Strain along [0001] under uniaxial stress as a control parameter for the Fermi velocity of AlAg (WC type)

The target is a Fermi velocity of 9.581 ×10⁵ m/s for AlAg (WC type), within 0.010 ×10⁵ m/s. The corresponding strain along [0001] under uniaxial stress is located by a sequence of LDA calculations in FLEUR MaX-R8.1. The crystal structures used here had previously been relaxed with PBE. Runs can be performed at 0, +0.8, +1.6 and +2.4 % and at no other settings.

Starting at 0 %, the calculation returns 9.805 ×10⁵ m/s. The search began at an extreme of the available settings. The value obtained there was too high, which leaves only settings on one side. Of these, +1.6 % is taken next and gives 9.732 ×10⁵ m/s. The value moved towards the target but not far enough. Continuing in the same direction, the run at +2.4 % gives 9.584 ×10⁵ m/s. The result is within the tolerance, so the search is complete after three runs.